## Tuning the strain normal to the plane of RuSbAs (Pmn2_1) through the biaxial strain in the (010) plane

For RuSbAs (Pmn2_1), the biaxial strain in the (010) plane is to be found at which the strain normal to the plane comes to −0.4 %, with a tolerance of 0.1 %. The runs are done with PBE in VASP. Runs can be performed at the following settings only: -2, -1, +1 and +2 %.

The first run is made at −1 %, and 0.4 % is obtained.

It is known that a crystal that is stretched in a plane usually gets thinner across it. With the current value too high, the search was therefore moved to +1 %, which gave −0.4 %. The target of −0.4 % is reached within the tolerance. No further settings were tried.